At what pressure does Co2Cu (I4/mcm) reach a lattice parameter c of 4.663 Å, to within 0.004 Å? I run MEAM calculations in LAMMPS 22 Jul 2025 to answer that. The available runs cover 0, 3, 6, 9 and 12 GPa, with nothing in between.

At 0 GPa, the first run comes out at 4.699 Å.
The value so far is too high. Since pressure usually shortens the lattice parameters, I move to 6 GPa, which gives 4.660 Å.
At 6 GPa I get 4.660 Å, which is within range of 4.663 Å. That takes two runs.